### Finding the share of Mo replaced by Ta that gives MoS2 (single layer) a chosen lattice parameter a

For MoS2 (single layer), we look for the share of Mo replaced by Ta that gives a lattice parameter a of 3.3100 Å, to within 0.0070 Å. Each run is a MACE-MPA-0 calculation in MACE 0.3.16. Only the settings 0, 25, 50, 75 and 100 % are open to calculation, and no values in between can be tried.

We begin at 0 % and obtain 3.2148 Å. Starting at an end of the range gave a value that was too low. That leaves a single direction to search in, and the next choice is 50 %. It yields 3.2776 Å. The last two points, joined by a straight line, reach the target at about 76 %. At 75 %, the nearest setting, the result is 3.3123 Å. The search is finished, since this value is close enough to 3.3100 Å. It took three runs.